Screening crystals of space group I4_1/a that contain oxygen for a target band gap

The aim is to find, among 9 crystals of space group I4_1/a that contain oxygen, a crystal whose band gap is 4.8 eV to within 0.1 eV. Candidates are calculated one after another using HSEsol in VASP. The crystal structures had been relaxed beforehand with PBEsol.

The mean atomic mass of each candidate is already known and is listed below.

| candidate | mean atomic mass (u) |
|---|---|
| Na2Si2O5 | 20 |
| LuVO4 | 48 |
| HfTiO4 | 48 |
| BiVO4 | 54 |
| K2Si2O5 | 24 |
| AgReO4 | 60 |
| VInO4 | 38 |
| KTcO4 | 33 |
| YVO4 | 34 |

In earlier results for crystals of space group I4_1/a that contain oxygen, the mean atomic mass and the band gap mostly move in opposite directions, so that a higher mean atomic mass tends to accompany a smaller band gap. This informs the choice of candidate.

1. Calculation begins with YVO4, which gives 4.2 eV.
2. The last value being too low, K2Si2O5 follows, with a lower mean atomic mass of 24 u. It returns 6.1 eV.
3. On a linear estimate from the last two results, a mean atomic mass of roughly 31 u is required. The nearest remaining candidate is KTcO4, at 33 u, which yields 4.8 eV.

Since the value is sufficiently close to the target of 4.8 eV, this is the crystal that was being looked for. The search required three runs.